Objective: the biaxial strain in the (11-20) plane at which Al2CuAg (R3m) has a density of 6.03 g/cm³, to within 0.01 g/cm³. Method: EAM as implemented in LAMMPS. Calculations are available only at the following settings: -2, -1, 0, +1 and +2 %.

Starting at 0 %, the calculation returns 5.97 g/cm³. It is known that stretching a crystal usually lowers its density. As the value so far is too low, the search moves to -2 %, which gives 6.08 g/cm³. From a straight line through the last two runs, the target lies at about -1.1 %. The run at -1 %, the closest available setting, gives 6.03 g/cm³. This meets the target of 6.03 g/cm³ within tolerance, and the search stops.